# Tuning the density of TaAlO4 (Cmc2_1) by strain along [001] under uniaxial stress

We searched for the strain along [001] under uniaxial stress that brings the density of TaAlO4 (Cmc2_1) to 6.095 g/cm³ within 0.010 g/cm³, calculating each setting with PET-OMat-S in UPET. The available runs are restricted to -3, -1.5, 0, +1.5 and +3 %, and intermediate settings were not computed.

We started at 0 %, which gives 6.148 g/cm³. The value so far is too high, and since stretching a crystal usually lowers its density, the next run moved to +3 %, which gave 6.041 g/cm³. The last two runs, joined by a straight line, suggest roughly +1.5 %, and the nearest setting we could use, +1.5 %, yields 6.094 g/cm³. This lies within the tolerance around the target of 6.095 g/cm³, so the search ends after three runs.

The table below lists all runs described above, in the order in which they were made.

```
strain (%),density (g/cm³)
0,6.148
3,6.041
1.5,6.094
```